Choice of strain along [1-100] under uniaxial stress for a target volume per atom in ZrWMo4N6 (P3m1)

At what strain along [1-100] under uniaxial stress does ZrWMo4N6 (P3m1) have a volume per atom of 10.22 Å³, to within 0.01 Å³? I find out with calculations in VASP, using PBEsol. Only the settings -2.4, -1.2, 0, +1.2 and +2.4 % are open to calculation.

At 0 % the result is 10.16 Å³.

So far the result is too low. It is known that stretching a crystal usually gives it more volume. This points me to +1.2 %, and that run gives 10.22 Å³. This is within the tolerance, so I stop here.